My goal was a minimum optical phonon frequency of 107.7 cm⁻¹ for Na2TaNbO6 (R3), within 4.0 cm⁻¹, by adjusting the biaxial strain in the (0001) plane. I did the calculations in SevenNet at the SevenNet-0+D3(BJ) level. I can't choose the setting freely. The runs can be done at -3, -1.5, 0, +1.5 and +3 % and at no other values.

At 0 %, the first result was 70.1 cm⁻¹. The value was below the target. Since a single run doesn't show the direction, I made a second one at +1.5 %, which gave 51.2 cm⁻¹. The last two runs, joined by a straight line, point to about -3.0 %. I went with -3 %, the closest I could do, which gave 107.3 cm⁻¹. So -3 % is the answer, with 107.3 cm⁻¹. I needed three runs to get there.